Here is how I searched 15 crystals of space group P2/m that contain selenium for a density of 9.42 g/cm³, within 0.20 g/cm³. The runs used LDA in SIESTA 5.4.2, one candidate at a time.

These are the known mean atomic masses of the candidates:

| candidate | mean atomic mass (u) |
|---|---|
| HfTaSe4 | 112.55 |
| ZrTiTe2Se2 | 92.04 |
| ZrTiSn2Se8 | 84.02 |
| TaReSe4 | 113.84 |
| Pt2Se3S | 109.86 |
| TaSnSe4 | 102.59 |
| TiPtSe4 | 93.14 |
| MoSnSe4 | 88.42 |
| Ge8Se5S3 | 67.00 |
| CuWSe4 | 93.88 |
| HfSnSe2S2 | 86.54 |
| TaNbSe5 | 95.53 |
| HfTiTe2Se2 | 106.58 |
| MnGaSe2Cl | 63.61 |
| GeSnSe4 | 84.54 |

Earlier results help here. For crystals of space group P2/m that contain selenium, those with a higher mean atomic mass mostly show a higher density. So the mean atomic mass guides the search.

The first candidate was Ge8Se5S3. Its density came out at 5.33 g/cm³. Too low. Next was HfTaSe4, with a higher mean atomic mass of 112.55 u. The result was 8.59 g/cm³. That falls short. A crystal with a higher mean atomic mass should help, so I ran TaReSe4, whose mean atomic mass is 113.84 u. It gave 9.53 g/cm³. That matches 9.42 g/cm³ within the tolerance. This is the one. It took three runs.